Which of the argon interstitials meets a target defect formation energy

The aim is to find, among 11 argon interstitials, one with a defect formation energy of 3.82 eV, give or take 0.20 eV. Candidates are calculated one by one with PBEsol in VASP. From previous calculations, the maximum shift of a host atom of every candidate is known. The table lists them.

```
candidate,crystal structure,defect,max. shift of a host atom (Å)
GaSb,zinc blende,"Ar interstitial, cell of 33 atoms",0.16
La3AgSiS7,P6_3,"Ar interstitial, cell of 25 atoms",1.06
YSc2InN4,Pmmm,"Ar interstitial, cell of 33 atoms",0.57
WO3,ReO3 type,"Ar interstitial, cell of 33 atoms",0.05
Si5GeN8,Pm,"Ar interstitial, cell of 29 atoms",0.25
AlIn3N4,Pm,"Ar interstitial, cell of 33 atoms",1.55
LaNbO4,I4_1/a,"Ar interstitial, cell of 25 atoms",0.55
KMgBi,P4/nmm,"Ar interstitial, cell of 25 atoms",0.22
SrGa2Se4,Cccm,"Ar interstitial, cell of 29 atoms",0.09
Sc3AlN4,P-43m,"Ar interstitial, cell of 33 atoms",1.91
Cd3TeSeS,P3m1,"Ar interstitial, cell of 25 atoms",0.20
```

Among argon interstitials, a larger maximum shift of a host atom has mostly gone with a higher defect formation energy in earlier results. That is used here to pick candidates.

We start with the Ar interstitial in YSc2InN4. Its defect formation energy comes out at 9.22 eV. The result is above the target. Moving to a smaller maximum shift of a host atom, we try the Ar interstitial in WO3 (0.05 Å), which gives 1.77 eV. Using a linear estimate, a maximum shift of a host atom of about 0.19 Å should hit the target. The best match left is the Ar interstitial in Cd3TeSeS, with 0.20 Å, and its result is 2.21 eV. The last two results, taken on a straight line, suggest a maximum shift of a host atom of roughly 0.75 Å. Nearest to that among the rest is the Ar interstitial in LaNbO4 (0.55 Å), giving 4.66 eV. A straight line through the last two results puts the target at a maximum shift of a host atom of about 0.43 Å. Of the crystals left, the Ar interstitial in Si5GeN8 comes nearest, at 0.25 Å, and gives 2.82 eV. The search ends without a match. Based on the results so far and the rule guiding the search, the wanted crystal should have a maximum shift of a host atom between 0.25 Å and 0.55 Å, but none of the untried candidates falls in that range. The closest result was the Ar interstitial in LaNbO4's, at 4.66 eV. This took five runs in total.